The task is to find the share of P replaced by N at which the Debye temperature of AlP (zinc blende) reaches 565.9 K, within 20.0 K. PET-OMAD-S calculations in UPET provide the answer. We can run calculations only at 0, 25, 50, 75 and 100 %.

We start at 50 % and obtain 656.0 K. With the value too high and only one run done, we test 75 % to find the direction. It returns 706.8 K.

A linear estimate from the last two results points to roughly 6 %, so the next run goes to 0 %, the closest available setting, and returns 517.4 K. A straight line through the last two runs reaches the target at about 19 %. The nearest available setting is 25 %, which gives 577.0 K. That meets the target of 565.9 K within the tolerance, and the search stops.